## Determination of the strain along [001] under uniaxial stress that yields a prescribed volume per atom in SiGeO4 (C222_1)

At which strain along [001] under uniaxial stress does the volume per atom of SiGeO4 (C222_1) come to 14.48 Å³, within 0.02 Å³? This is determined below with PBEsol in GPAW. The settings considered here are restricted to -1, 0, +1 and +2 %.

The first run, at -1 %, yields 14.35 Å³. It is known that stretching a crystal usually gives it more volume. With the current value too low, the calculation was therefore repeated at 0 %, which yielded 14.47 Å³. This lies within the tolerance, and the search was concluded after two runs.